Which of 13 crystals that contain zinc has a band gap of 1.16 eV, within 0.10 eV? We calculate the band gap one candidate at a time with WC in GPAW 26.7.0. We take the structures from an earlier relaxation with PBEsol. The following table gives the mean atomic mass, known in advance, for each candidate.

<table>
<tr><th>candidate</th><th>mean atomic mass (u)</th></tr>
<tr><td>Zn2Al3InO8 (R-3m)</td><td>32.47</td></tr>
<tr><td>Zn2CuAuGe2 (R3m)</td><td>89.42</td></tr>
<tr><td>Zn2PI (P3m1)</td><td>72.16</td></tr>
<tr><td>Zn2AgAu (Heusler)</td><td>108.90</td></tr>
<tr><td>Mg3ZnF8 (Immm)</td><td>24.19</td></tr>
<tr><td>ZnTe (P6_3mc)</td><td>96.49</td></tr>
<tr><td>MnZnTe2 (R-3m)</td><td>93.88</td></tr>
<tr><td>ZnSe2 (Pa-3)</td><td>74.44</td></tr>
<tr><td>Zn2GeSnO6 (R3)</td><td>41.81</td></tr>
<tr><td>Zn5CdTe5Se (P3m1)</td><td>96.36</td></tr>
<tr><td>Lu6ZnPbC2 (P4/mmm)</td><td>134.64</td></tr>
<tr><td>Zn4CdHgS6 (Pm)</td><td>63.91</td></tr>
<tr><td>MgZnSn2O4 (Pm)</td><td>48.89</td></tr>
</table>

Earlier results for crystals that contain zinc suggest a rule of thumb. If the mean atomic mass is higher, the band gap is mostly smaller, and this steers the search.

We start with Zn2PI, which gives 0.68 eV. The value falls short, and Zn4CdHgS6 (mean atomic mass 63.91 u, which is lower) comes next, giving 1.12 eV. This is the crystal we look for, and no further candidates are needed.